**A crystal with the chosen maximum zone-centre phonon frequency without LO shift among crystals of space group R3m**

I am looking for a crystal among 9 crystals of space group R3m whose maximum zone-centre phonon frequency without LO shift is 663.7 cm⁻¹, within 20.0 cm⁻¹. Each candidate is calculated in turn with SevenNet-0 in SevenNet.

The following table gives the known mean atomic mass for every candidate.

| candidate | mean atomic mass (u) |
|---|---|
| Mg2Cu2CO | 34.0 |
| YAlO3 | 32.8 |
| MgZrNi2Sb2 | 79.4 |
| Ga2In3P5 | 63.9 |
| Al2Cd3O6 | 44.3 |
| GaInGeO4 | 45.9 |
| YAgSeO | 72.9 |
| ScAlO3 | 24.0 |
| HfTi2Nb2N5 | 53.0 |

For crystals of space group R3m, earlier results suggest that a higher mean atomic mass mostly goes with a lower maximum zone-centre phonon frequency without LO shift, and the choice of candidates follows this.

Starting with Al2Cd3O6, the maximum zone-centre phonon frequency without LO shift is 583.2 cm⁻¹. Since the value is too low, a lower mean atomic mass is needed. YAlO3 has 32.8 u and gives 676.0 cm⁻¹. This is the crystal that was looked for, so the search ends here.